# Search over pressure for the target mean nearest-neighbour distance of InSb (zinc blende)

This search looks for the pressure at which the mean nearest-neighbour distance of InSb (zinc blende) comes to 2.795 Å, within 0.007 Å, using PBE in ABINIT 10.8.3. We can run calculations only at 0, 2, 4 and 8 GPa.

We start at 0 GPa and obtain 2.875 Å.

Because pressure usually brings the atoms closer together, a result that is too high points to 4 GPa as the next setting. That run gives 2.792 Å. This value falls within the tolerance, and the search concludes.